The aim here is to find the biaxial strain in the (001) plane at which Hf2TiCN2 (I4mm) has a mean nearest-neighbour distance of 2.1635 Å, give or take 0.0005 Å, using calculations with MACE-MPA-0 in MACE. Only certain settings are open to the calculations here, namely -1, -0.5, 0, +0.5 and +1 %.

Starting at 0 %, we obtain 2.1673 Å.

Too high, then. Since one result says nothing about the direction of change, a further run follows at +0.5 %, producing 2.1648 Å.

The direction was right but the step too short, so the next run goes further, to +1 %, and yields 2.1625 Å.

The search ends without a match. The target of 2.1635 Å lies between the results for +0.5 % and +1 %, which are neighbouring settings, but neither comes within the tolerance. The closer of the two is +1 %, at 2.1625 Å, and a straight line between the two results would reach the target at about +0.78 %.

The full sequence of calculations, as described above, is set out in the table below.

<table>
<tr><th>strain (%)</th><th>mean nearest-neighbour distance (Å)</th></tr>
<tr><td>0</td><td>2.1673</td></tr>
<tr><td>0.5</td><td>2.1648</td></tr>
<tr><td>1</td><td>2.1625</td></tr>
</table>